At which biaxial strain in the (110) plane does the maximum zone-centre phonon frequency without LO shift of ZrN (rock salt) come to 474.73 cm⁻¹? We accept results within 1.00 cm⁻¹. The calculations use r2SCAN in the unnamed code. Only the following settings are possible for the runs: 0, +1.5, +3 and +4.5 %.

The first result, at 0 %, is 487.30 cm⁻¹.
The search started at one end of the range, and the result was too high. That leaves only the settings on one side. I chose +3 % for the next run. The result was 474.36 cm⁻¹.
So the target of 474.73 cm⁻¹ is met within the tolerance. It took two runs.
If we interpolate between the runs, the value would be exactly 474.73 cm⁻¹ at about +2.91 %.